# Picking out one of the crystals of space group I-4 by its Young's modulus

Goal: find, among 10 crystals of space group I-4, a crystal with a Young's modulus of 113 GPa, within 6 GPa. We run rigid-ion Morse in LAMMPS 22 Jul 2025 on one candidate at a time. Here is the volume per atom of each candidate, from earlier calculations:

| candidate | volume per atom (Å³) |
|---|---|
| TiSiO4 | 20.0 |
| Zn4SiSnO8 | 12.4 |
| Mg4SiGeO8 | 12.0 |
| Zn4SiGeO8 | 11.7 |
| ZrTi2SnO8 | 11.1 |
| Mg4ZrGeO8 | 13.3 |
| Zr2TiSiO8 | 10.5 |
| ZrSiGeSnO8 | 10.3 |
| MgZn4O5 | 11.7 |
| Mg4SiSnO8 | 12.7 |

Here's a helpful pattern: among crystals of space group I-4, the volume per atom and the Young's modulus tend to move in opposite directions. A larger volume per atom mostly means a lower Young's modulus.

Our first calculation is for Mg4SiSnO8, and it gives 71 GPa.

Too low. Next is ZrTi2SnO8, whose volume per atom is smaller at 11.1 Å³, and it gives 162 GPa.

From a straight line through the last two results, the target sits at about 12.0 Å³ in volume per atom. Nearest of the remaining candidates is Mg4SiGeO8 (12.0 Å³), which gives 91 GPa.

Since the result is below the target, we pick Zn4SiGeO8 with its smaller volume per atom of 11.7 Å³. That gives 113 GPa.

That's within the tolerance of the target, so we have found our crystal.